Using PBEsol in VASP 6.6.1, we search for the biaxial strain in the (0001) plane at which the in-plane stress of CsPbCl3 (R3m) equals 0.202 GPa, give or take 0.020 GPa. Since calculations could be done at -1, -0.5, +0.5 and +1 % only, the question must be answered among these values.

The first run, at +0.5 %, gives 0.108 GPa.

At present the result is too low. We know that more stretching needs more tensile stress, and this points towards +1 %. That setting gives 0.205 GPa.

We have thus reached 0.202 GPa within the tolerance, and the search finishes here.

Interpolation between the calculated points puts the setting for exactly 0.202 GPa at about +0.985 %.